The task is to pick from 11 crystals that contain gallium the one whose minimum direct gap is 0.7 eV, to within 0.1 eV. Each candidate in turn is calculated with PBE+D3, using SIESTA 5.4.2. PBE was used for the relaxation that preceded these calculations. The mean atomic mass is already known for each candidate.

| candidate | mean atomic mass (u) |
|---|---|
| Al2GaP3 (I-4m2) | 36 |
| Al3GaIn2N6 (Cm) | 39 |
| RbGa3 (I-4m2) | 74 |
| Na2LiGaAs2 (Cmce) | 45 |
| AlGaO3 (R3c) | 29 |
| CaGa4O7 (C2/c) | 36 |
| GaInAsP (P3m1) | 73 |
| Ga5As3P2 (R3m) | 64 |
| GaAlP2 (Pmc2_1) | 40 |
| AlGa3S6 (Cm) | 43 |
| AlGaIn2O6 (R3) | 42 |

Among crystals that contain gallium, those with a higher mean atomic mass mostly have a smaller minimum direct gap, according to earlier results. The search follows this.

The first calculation, for CaGa4O7, gives a minimum direct gap of 2.5 eV. This lies above the target. We move to a higher mean atomic mass and pick Ga5As3P2 (64 u). It gives 0.7 eV. This crystal fits. No further candidate is needed.